Finding the biaxial strain in the (0001) plane that gives Cu2TeSe (P-6m2) a desired density

The question addressed here is at which biaxial strain in the (0001) plane the density of Cu2TeSe (P-6m2) reaches 7.735 g/cm³, within 0.005 g/cm³, and it is answered by MS2 calculations in GPAW 26.7.0. Calculations are available only at -3, -2, -1 and 0 %, so the answer can be given only in terms of these settings.

Starting at 0 %, the first run returns 7.686 g/cm³. The present value is too low. Given that stretching a crystal usually lowers its density, the appropriate step is towards -1 %, and the run at that setting returned 7.733 g/cm³. This falls within the tolerance around the target of 7.735 g/cm³, so the search closes after two runs.